Here we search for the biaxial strain in the (001) plane that gives ScAs (rock salt) a basal-plane phonon-limited resistivity at 300 K of 18.1 μΩ cm, to within 0.3 μΩ cm. The calculations are done with PBEsol, using the unnamed code. We cannot choose any setting we like here. The only ones we can run are -2.4, -1.2, +1.2 and +2.4 %.

The search starts at -1.2 %, where the result is 12.8 μΩ cm.

We are too low so far. A single run does not show which way to go, so a second run at +2.4 % is needed. It gives 18.2 μΩ cm.

This is within the tolerance, so we stop. In total the search needed two runs.

An interpolation between the runs places exactly 18.1 μΩ cm at roughly +2.33 %.